Here is our question. Which of 9 crystals of space group R3m that contain oxygen has an elastic constant C44 of 14.3 GPa, within 2.0 GPa? We calculate the elastic constant C44 for one candidate at a time, using PBEsol in Quantum ESPRESSO. For each candidate, the formation energy has been calculated before. These values are collected below.

| candidate | formation energy (eV/atom) |
|---|---|
| KClO3 | -0.838 |
| ScZnInO4 | -2.253 |
| MgScGaO4 | -2.761 |
| BaCO3 | -2.341 |
| KNbO3 | -2.608 |
| MgZnO2 | -2.061 |
| Sc2ZnO4 | -2.967 |
| HfSnO3 | -2.621 |
| InAsO3 | -1.377 |

Earlier results for crystals of space group R3m that contain oxygen show a trend. Those with a higher formation energy mostly have a lower elastic constant C44. We use this to guide our choice.

First we calculate HfSnO3. The result is 51.8 GPa. The value lies above the target. The next candidate should have a higher formation energy. InAsO3 has -1.377 eV/atom, and it gives 15.1 GPa. So this crystal matches the target of 14.3 GPa. We can stop the search now.